At which biaxial strain in the (111) plane does the strain normal to the plane of Mg4TeSe3 (Pm-3m) come to 0.641 %, within a tolerance of 0.100 %? To answer this, a series of PBEsol calculations was run in SIESTA 5.4.2. Calculations are available only at -2, -1, +1 and +2 %, so the answer can be given only in terms of these settings.

Starting at +1 %, the first run returns -0.607 %. The present value is too low. Given that a crystal that is stretched in a plane usually gets thinner across it, the appropriate step is towards -1 %, and the run at that setting returned 0.618 %. With this value inside the tolerance, the search is complete, having taken two runs in total.